**A target mean nearest-neighbour distance among crystals of space group P2**

This search looks for a crystal with a mean nearest-neighbour distance of 2.775 Å, within 0.030 Å, among 14 crystals of space group P2. The mean nearest-neighbour distance is calculated with PBEsol in VASP, one candidate at a time.

The following table lists the mean atomic mass of the candidates, which is already known.

```
candidate  mean atomic mass (u)
Li6SbAsO8                    23
GeSn3Pb4                    157
InCu9Sn2                     77
ZrWSi4                       65
TiTaNbSi6                    54
Zn2PBr                       60
ZrTaNbSi6                    59
TaAl2SbO8                    40
Hf3SnSe8                    107
YScTa2O8                     52
Zr2TiVSi8                    42
ZnHgS2                       83
HfTaNbSi6                    69
LuTa2InO8                    65
```

The choice of candidates is guided by earlier results for crystals of space group P2. In these, the mean nearest-neighbour distance is mostly larger when the mean atomic mass is higher.

The search begins with Zn2PBr, which gives a mean nearest-neighbour distance of 2.343 Å. Since the value is too low, the next crystal needs a higher mean atomic mass. Hf3SnSe8 has a mean atomic mass of 107 u. Its calculated value is 2.607 Å. This result is too low. The next candidate therefore has a higher mean atomic mass. It is GeSn3Pb4, with a mean atomic mass of 157 u. Its result is 2.792 Å. This crystal meets the tolerance. The search among candidates is complete.